The search covers 12 crystals that contain sulfur. Target: a cohesive energy of 3.994 eV/atom, within 0.070 eV/atom. Each candidate is calculated in turn, with PBEsol in VASP. Before these calculations, each structure was relaxed with r2SCAN.

Each candidate's mean atomic mass is listed below. No calculation is needed for it.

| candidate | mean atomic mass (u) |
|---|---|
| AlPSe2S2 (C2) | 46.7 |
| InTlTeS4 (I-4) | 82.1 |
| CuCSN (R3m) | 30.4 |
| InPSe2S2 (C2) | 61.3 |
| CuBS2 (I-42d) | 34.6 |
| AgGaS2 (P3m1) | 60.4 |
| MgCdSeS (Pmm2) | 61.9 |
| SnSeS (I2_12_12_1) | 76.6 |
| SnS2 (I-42d) | 60.9 |
| In2TeS4 (I4/m) | 69.4 |
| LiCSN (R3m) | 16.3 |
| SiS2 (rutile) | 30.7 |

Among crystals that contain sulfur, a higher mean atomic mass mostly goes with a lower cohesive energy. Earlier results show this. The choice of candidate follows it.

The first candidate is CuBS2. Its cohesive energy comes out at 4.786 eV/atom.

The result is too high. Next is AgGaS2, with a higher mean atomic mass (60.4 u). It gives 3.625 eV/atom.

A straight line through the last two results puts the target at a mean atomic mass of about 52.2 u. Of the remaining candidates, AlPSe2S2 comes nearest, at 46.7 u. It gives 3.865 eV/atom.

The target of 3.994 eV/atom was not reached. The results point to a mean atomic mass between 34.6 u and 46.7 u for the wanted crystal. This follows from the rule that guided the search. No untried candidate has a mean atomic mass in that window. The best result was 3.865 eV/atom, for AlPSe2S2.